With PET-OMat-S+D3(BJ) in UPET 0.3.1, 14 crystals of three elements are calculated one at a time until an elastic constant C11 within 9.0 GPa of 200.1 GPa is found. The candidates and their mean nearest-neighbour distance, as obtained in earlier calculations, are set out below.

| candidate | structure | mean nearest-neighbour distance (Å) |
|---|---|---|
| ZrSiC2 | P3m1 | 1.9832 |
| TiSiC2 | P6_3mc | 1.9147 |
| TiPdGe | half-Heusler | 2.5512 |
| Sr3SbCl3 | Pm-3m | 3.1216 |
| Ga3AsN4 | P3m1 | 1.9599 |
| Sn3Se5S | P31m | 2.6730 |
| VInC2 | P6_3mc | 1.9491 |
| HgPbSe2 | P3m1 | 2.7240 |
| NbRuP | half-Heusler | 2.5123 |
| CaMg2Se3 | P-3m1 | 2.7571 |
| ZnHg2Te3 | I-4m2 | 2.7444 |
| TiPbCl6 | R3 | 2.4142 |
| Ge3SeS5 | P3m1 | 2.4343 |
| InBiS3 | R3m | 2.6681 |

Among crystals of three elements, earlier calculations indicate that a larger mean nearest-neighbour distance usually goes with a lower elastic constant C11, and the search is guided accordingly. The first candidate is NbRuP, and its elastic constant C11 comes out at 281.1 GPa. Too high. Moving to a larger mean nearest-neighbour distance, the search takes ZnHg2Te3, whose mean nearest-neighbour distance is 2.7444 Å, and obtains 66.5 GPa. Estimate (straight line through the last two results): mean nearest-neighbour distance about 2.5999 Å. Nearest remaining: TiPdGe (2.5512 Å). Result: 200.0 GPa. The crystal sought has thus been found, and the search is complete.